We ask at which biaxial strain in the (100) plane the effective hole mass of SiSn3O8 (Cmmm) reaches 1.78 mₑ, within 0.02 mₑ. We answer this with GLLB-SC calculations in GPAW. Structural relaxation preceded these calculations and used PBE. Calculations are available only at 0, +1, +2 and +3 %.

We begin with 0 %, which gives 1.51 mₑ. Starting from the end of the range gives a value that falls short of the target. All remaining settings lie on one side. The next choice is +1 %, giving 1.59 mₑ. A linear estimate places the target near +3.4 %. The closest available setting is +3 %. The run gives 1.84 mₑ. The values at +1 % and +3 % lie on either side of the target. A run at +2 % in between yields 1.77 mₑ. The search is complete after four runs, as this result lies within the tolerance. An interpolation between the runs places exactly 1.78 mₑ near +2.14 %.